Solving for the strain along [001] under uniaxial stress at which Nb3Au2 (I4/mmm) reaches a target density

The target is a density of 13.02 g/cm³ for Nb3Au2 (I4/mmm), within 0.01 g/cm³. The setting to vary is the strain along [001] under uniaxial stress. Each run uses PET-OMAD-S in UPET 0.3.1. The available settings are -3, -1.5, 0, +1.5 and +3 %. No others can be used.

First run: at 0 %, the value is 12.96 g/cm³. The value so far is too low. We know that stretching a crystal usually lowers its density. The next setting is therefore -3 %. It gives 13.09 g/cm³. Draw a straight line through the last two points. It meets the target near -1.4 %. At -1.5 %, the closest setting, we get 13.02 g/cm³. The result is close enough to 13.02 g/cm³. No further run is needed.